# Matching a set minimum direct gap within crystals of space group I-42d

To find which of 11 crystals of space group I-42d reaches a minimum direct gap of 1.71 eV within 0.10 eV, the minimum direct gap is calculated for one candidate after another with PBE in SIESTA.

The table lists the volume per atom of every candidate, taken from earlier calculations.

```
candidate  volume per atom (Å³)
Sc2CdS4                   21.01
AlCuTe2                   28.66
AlAgS2                    21.84
CdBi2S4                   26.98
LiPN2                      9.66
Zn2SiO4                   11.75
AlAgTe2                   31.45
SiS2                      22.97
Y2CdS4                    24.11
La2CdS4                   23.58
CO2                        7.81
```

Earlier results for crystals of space group I-42d show that those with a larger volume per atom mostly have a smaller minimum direct gap. This guides the choice.

The first candidate is Zn2SiO4, with a calculated minimum direct gap of 2.80 eV. This is too high, so the next candidate has a larger volume per atom: AlAgS2, with 21.84 Å³. It gives 2.06 eV. The straight line through the last two results reaches the target at a volume per atom of about 26.61 Å³, and CdBi2S4 (26.98 Å³) is closest among those left. It gives 1.36 eV. From the last two points, a linear estimate points to a volume per atom of roughly 24.41 Å³. Y2CdS4, with 24.11 Å³, is the nearest candidate left. Its result is 1.68 eV. It matches the target of 1.71 eV. Search complete after four runs.